Target: a density of states near the Fermi level of 0.76 states/eV per atom for CoAgSb2 (P-3m1), with a tolerance of 0.03 states/eV per atom. We vary the thickness of a film with (10-10) faces and calculate each case with LDA in VASP. Any run has to use one of 3.5, 7, 10.4 and 13.9 Å. Settings in between are not available.

The first run, at 10.4 Å, gives 0.63 states/eV per atom. This is below the target, and one run is not enough to know which way to move. At 3.5 Å the result is 1.15 states/eV per atom. The target lies between the results at 3.5 Å and 10.4 Å, so we try 7 Å in between. It gives 0.74 states/eV per atom. This is close enough to 0.76 states/eV per atom, within the tolerance. The search ends after three runs.